The task is to pick from 10 zinc-doped crystals the one whose substitution energy is 0.892 eV, to within 0.100 eV. Each candidate in turn is calculated with r2SCAN, using the unnamed code.

Each candidate's distance to the site's neighbours, taken from earlier calculations:

| candidate | crystal structure | defect | mean distance to neighbours (Å) |
|---|---|---|---|
| CuPSe | Pnma | Zn-doped, cell of 24 atoms | 2.433 |
| Al2AsP | P-4m2 | Zn-doped, cell of 32 atoms | 2.391 |
| GaSb | zinc blende | Zn-doped, cell of 32 atoms | 2.617 |
| La3Co4Sn13 | Pm-3n | Zn-doped, cell of 40 atoms | 3.246 |
| In6AsP5 | C222 | Zn-doped, cell of 24 atoms | 2.418 |
| In2Si2O7 | C2/m | Zn-doped, cell of 33 atoms | 2.122 |
| LiMg7 | P-6m2 | Zn-doped, +0.5% biaxial strain in the (0001) plane, cell of 24 atoms | 3.103 |
| V3Cu2 | I4/mmm | Zn-doped, cell of 25 atoms | 2.719 |
| AuSn | NiAs type | Zn-doped, cell of 32 atoms | 2.829 |
| MgAl2O4 | spinel | Zn-doped, cell of 56 atoms | 2.035 |

A guide for zinc-doped crystals: when the distance to the site's neighbours is larger, the substitution energy is mostly lower. Earlier results show this.

1. Starting with Zn-doped V3Cu2, we obtain -0.126 eV.
2. Since the value is too low, the next candidate has a smaller distance to the site's neighbours. That is Zn-doped CuPSe, with 2.433 Å. Its result is -0.384 eV.
3. The result for Zn-doped CuPSe moved away from the target, against the rule of thumb. So distance to the site's neighbours is not all that counts. The search goes on. Since the value is too low, the next candidate has a smaller distance to the site's neighbours. That is Zn-doped MgAl2O4, with 2.035 Å. Its result is 6.400 eV.
4. With a straight line through the last two results, we expect the target near a distance to the site's neighbours of 2.358 Å. We take Zn-doped Al2AsP (2.391 Å) and get 1.669 eV.
5. A linear estimate from the last two points gives a distance to the site's neighbours of about 2.449 Å. Of those left, Zn-doped In6AsP5 comes nearest, with 2.418 Å. It gives 0.832 eV.

This is the crystal we looked for.